Here 12 crystals of space group P-4m2 are searched for a formation energy of -1.2538 eV/atom, within 0.1000 eV/atom, with one candidate at a time calculated by PBE in CP2K. The table below summarises the volume per atom of the candidates, known from earlier calculations.

| candidate | volume per atom (Å³) |
|---|---|
| ScZnTlC2 | 17.6 |
| HfTiO4 | 10.7 |
| Cd2TeSe | 33.4 |
| HfTiS4 | 19.3 |
| Hf3SnO8 | 11.5 |
| SnPb3 | 42.3 |
| Ca2Sn2Pb3Sb | 29.5 |
| ZnCdO2 | 14.6 |
| HfTiSe4 | 22.8 |
| LuTaSe4 | 24.2 |
| ZrNbO4 | 11.2 |
| ZrHf2NbO8 | 11.2 |

Since earlier results for crystals of space group P-4m2 show a larger volume per atom mostly going with a higher formation energy, the candidates are chosen accordingly.

1. First comes LuTaSe4, with a formation energy of -0.8489 eV/atom.
2. With the result above the target, HfTiSe4 is chosen for its smaller volume per atom of 22.8 Å³. It gives -0.9040 eV/atom.
3. Too high a result calls for a smaller volume per atom, and HfTiS4, with 19.3 Å³, gives -1.1837 eV/atom.

The crystal thus meets the target within the tolerance, and the search ended.